Which of these 12 crystals that contain aluminium has a volume per atom of 14.42 Å³, within 0.60 Å³? The volume per atom is calculated with PET-OMAD-S in UPET, one candidate at a time.

The table below gives the known mean atomic mass of each candidate.

| candidate | mean atomic mass (u) |
|---|---|
| Al2GaInN4 (Pm) | 36.82 |
| Al2In4PN5 (Cm) | 51.19 |
| Al2In4AsP5 (Pm) | 61.92 |
| YAl3N4 (Pmmm) | 28.23 |
| NaLiAl2Se4 (C222_1) | 49.97 |
| AlWO4 (P2_1/c) | 45.80 |
| Al6SiGe (P-6m2) | 32.83 |
| ScAlInN3 (I4mm) | 38.13 |
| Al2CuPt (P-6m2) | 78.15 |
| GaAlSb2 (F-43m) | 85.06 |
| Al2SbAs (R3m) | 62.66 |
| LiAl (Fd-3m) | 16.96 |

In earlier results for crystals that contain aluminium, the ones with a higher mean atomic mass have mostly had a larger volume per atom too. We use this to pick the next candidate. The first candidate is GaAlSb2, with a volume per atom of 28.83 Å³. The result is above the target, so the next candidate should have a lower mean atomic mass. AlWO4, with 45.80 u, comes out at 10.15 Å³. Going by a linear estimate through the last two results, the target needs a mean atomic mass of about 54.77 u. Next is Al2In4PN5, closest at 51.19 u, which gives 15.02 Å³. So this is the crystal we were looking for.